Search over biaxial strain in the (0001) plane for a set density in MgGeN2 (P3m1)

The target is a density of 4.20 g/cm³ for MgGeN2 (P3m1), with a tolerance of 0.01 g/cm³. The setting varied is biaxial strain in the (0001) plane. Each run is a PBEsol calculation in Quantum ESPRESSO 7.5. The choice of setting is limited to 0, +1, +2 and +3 %.

The first calculation is done at +1 %. It gives 4.26 g/cm³.

The last result was too high. The choice of the next setting follows from the fact that stretching a crystal usually lowers its density. That setting is +3 %. It yields 4.14 g/cm³.

The next setting comes from a straight line through the last two runs, which gives about +2.0 %. The nearest available choice is +2 %. The run there gives 4.20 g/cm³.

The result meets the target within the tolerance. No further runs are needed.